**Sifting through films that contain gallium in pursuit of a given surface energy**

Among 11 films that contain gallium, is there one whose surface energy comes to 0.711 J/m², within 0.020 J/m²? The surface energy of each candidate is worked out in turn, using PET-OMAD-S in UPET.

The table that follows sets out the mean nearest-neighbour distance for each candidate, taken from earlier calculations.

| candidate | crystal structure | film | mean nearest-neighbour distance (Å) |
|---|---|---|---|
| GaInAs2(11-20) | R3m | 10.6 Å | 2.51 |
| Al3GaP2N2(11-20) | P3m1 | 5.2 Å | 2.03 |
| Al4GaAs2P3(11-20) | R3m | 7.9 Å | 2.36 |
| CsGaSe3(010) | P2_1/c | 19.2 Å | 2.63 |
| Ga2CS(11-20) | R3m | 7.0 Å | 2.02 |
| ScGaN2(11-20) | P3m1 | 5.1 Å | 1.93 |
| AlGa2Sb3(100) | Imm2 | 4.3 Å | 2.61 |
| GaAu(001) | Pnma | 6.3 Å | 2.58 |
| GaP(110) | zinc blende | 5.8 Å | 2.33 |
| SrGa4(100) | I4/mmm | 4.4 Å | 2.74 |
| AlGaInSb3(100) | Imm2 | 4.4 Å | 2.65 |

Previous results for films that contain gallium suggest a useful rule: where the mean nearest-neighbour distance is larger, the surface energy is mostly lower. The search makes use of this.

1. First up is ScGaN2(11-20): its surface energy comes out at 1.519 J/m².
2. The last result is too high. Going to a larger mean nearest-neighbour distance means GaAu(001), with 2.58 Å, and its result is 0.896 J/m².
3. Since the value is above the target, a crystal with a larger mean nearest-neighbour distance comes next. SrGa4(100), whose mean nearest-neighbour distance is 2.74 Å, yields 0.699 J/m².

With that result, the search has found its crystal, after three runs.